## Determination of the biaxial strain in the (0001) plane at which NbWTe4 (P-6m2) attains a prescribed strain normal to the plane

Runs at different values of the biaxial strain in the (0001) plane were performed with rev-vdW-DF2 in VASP in order to bring the strain normal to the plane of NbWTe4 (P-6m2) to -1.30 %, within 0.10 %. Only the settings -2, -1, +1 and +2 % could be sampled in the runs.

At +1 %, a value of -0.70 % is obtained. Because a crystal that is stretched in a plane usually gets thinner across it, and the current value is too high, the search was moved to +2 %. There, -1.24 % was obtained. The result therefore agrees with the target of -1.30 % within the tolerance, so no further runs were made. In total, two runs were required.